The question is which of 15 crystals of space group P4/mmm has a bulk modulus of 105.89 GPa, within 10.00 GPa. We calculate the bulk modulus one candidate at a time with PBE in VASP 6.6.1.

From earlier calculations, the candidates have the following values of volume per atom:

```
candidate,volume per atom (Å³)
TiAl5CoW,14.718
NiAu,14.364
TiNbB2,11.946
ScAlN2,10.204
NbCu,15.070
Mg2CdSbCl3,25.379
CaZrSO2,17.606
SnPbTeS,30.673
ScBN2,9.411
Li2ClF,13.201
TaWC2,10.864
MgZnSe2,20.149
Sn2TeS,29.324
TiWC2,10.258
BaPbO2,20.162
```

Among crystals of space group P4/mmm, those with a larger volume per atom mostly have a lower bulk modulus, judging by earlier results. That shapes which candidate we try.

Our first run is on TiNbB2, which gives 204.71 GPa.

Too high. Next is MgZnSe2, whose volume per atom is larger at 20.149 Å³, and it gives 65.00 GPa.

A straight line through the last two results puts the target at a volume per atom of about 17.748 Å³. Of the crystals left, CaZrSO2 comes nearest, at 17.606 Å³, and it gives 111.79 GPa.

So this is the one, and the search ends here.